**The strain along [1-100] under uniaxial stress at which SrCd2As2 (P-3m1) attains a chosen density**

We ask at which strain along [1-100] under uniaxial stress the density of SrCd2As2 (P-3m1) reaches 5.917 g/cm³, within 0.004 g/cm³, and answer this with PET-MAD-S 1.6 calculations in UPET 0.3.1. Runs are available at 0, +1, +2 and +3 % and at no other settings.

The first run, at 0 %, gives 5.945 g/cm³. The value so far is too high. Since stretching a crystal usually lowers its density, the next run moved to +1 %, which gave 5.915 g/cm³. This meets the target of 5.917 g/cm³ within the tolerance, which concludes the search.